Which of the crystals that contain iodine has the effective hole mass we are after?

Out of 10 crystals that contain iodine, which one comes to an effective hole mass of 0.97 mₑ, within 0.07 mₑ? We check the candidates one after another with PBE in GPAW.

Earlier calculations already give the minimum direct gap of each candidate, as listed below.

```
candidate  structure  minimum direct gap (eV)
Na4I3Cl        Pm-3m                    3.809
RbNaSn2I6     P4/mmm                    0.422
NaI        CsCl type                    2.834
Na3IO          Pm-3m                    2.009
CsSnPbI5        Fmmm                    1.761
Cs2SnPbI6       P4/m                    1.015
Tl2SnPbI6     P4/mmm                    0.730
Mg4PI5         P-62m                    1.371
Cs3ICl2        P-6m2                    3.697
KMnI3       P6_3/mmc                    1.757
```

Earlier results for crystals that contain iodine offer a useful guide: those with a larger minimum direct gap mostly have a larger effective hole mass as well.

The search begins with Na3IO, giving 1.28 mₑ.

That is too high, so the next pick has a smaller minimum direct gap: Mg4PI5, at 1.371 eV. It gives 0.96 mₑ.

With this result, the search is over: this is the crystal we wanted, found after two runs.